## Determination of the pressure at which Ga2SbAs (R3m) attains a target change in volume per atom

We searched for the pressure that brought the change in volume per atom of Ga2SbAs (R3m) to -7.2 %, within 0.3 %, using PET-OMat-S calculations performed with UPET. The grid of settings comprised 1.5, 3, 4.5 and 6 GPa only.

The initial setting was 1.5 GPa, giving -2.7 %. Since the result from the extreme setting used first was too high, all remaining candidates lay on one side of it. The run with 4.5 GPa followed and yielded -7.2 %. This lay close enough to the target of -7.2 %, and the search stopped after two runs.